The aim was to find the share of Br replaced by I at which the transverse speed of sound of LiBr (rock salt) reached 1.908 km/s within 0.010 km/s. This was determined from PBEsol calculations in VASP 6.6.1. The grid of settings comprised 0, 25, 50, 75 and 100 % only.

The search began at 0 %, where the value was 2.291 km/s.
A value that was too high came from the first run, which used an extreme setting. The remaining settings all lay on one side, so 50 % was taken next, with a result of 2.022 km/s.
The straight line through the previous two runs crossed the target at about 71 %. At 75 %, the setting nearest to this, the value was 1.932 km/s.
The value had moved towards the target without reaching it, so the search continued in the same direction at 100 %, giving 1.866 km/s.
No available setting reproduced the target of 1.908 km/s within the tolerance. It lay between the results for the neighbouring settings 75 % and 100 %. The better of these was 75 %, with 1.932 km/s, and a straight line through both results crossed the target at approximately 84 %.